You vary the biaxial strain in its plane for ZrHfSe2S2 (single layer) until its film height comes to 3.278 Å within 0.005 Å. The calculations run in Quantum ESPRESSO with PBE. Only the settings -1, 0, +1 and +2 % are available for runs.

A first calculation at 0 % gives 3.247 Å.

Too low, and with only one point you cannot tell the direction. The next run, at +1 %, gives 3.214 Å.

The last two runs, joined by a straight line, suggest about -0.9 %. The closest available choice is -1 %, and it yields 3.279 Å.

That meets the target within the tolerance. The search ends here, after three runs.